The task is to find the biaxial strain in the (001) plane that brings the volume per atom of CuBiS2 (Pnma) to 22.926 Å³ within 0.030 Å³. I use PBE in Quantum ESPRESSO for each run. The settings available to me are 0, +1.2, +2.4 and +3.6 %, and nothing in between.

My first calculation is at 0 %, and the result is 22.387 Å³.

So far the value is too low. From physics, stretching a crystal usually gives it more volume. I therefore continue with +2.4 %, and the result is 22.925 Å³.

With this I have met the target of 22.926 Å³ after two runs.